In this example, runs with PBE in VASP are made at different settings of biaxial strain in the (001) plane until the volume per atom of W4Si7Ge (Pm) lies within 0.04 Å³ of 13.71 Å³. For this question, the available settings are -1.6, -0.8, 0, +0.8 and +1.6 % only.

The search starts at 0 %. The result there is 13.90 Å³. So far the value is too high. It is known that stretching a crystal usually gives it more volume. The search therefore moves to −1.6 %, with the result 13.54 Å³. A straight line through the last two points puts the target near −0.84 %. We run at −0.8 %, the nearest available setting, and obtain 13.72 Å³. This agrees with the target of 13.71 Å³ to within the tolerance, which ends the search after three runs.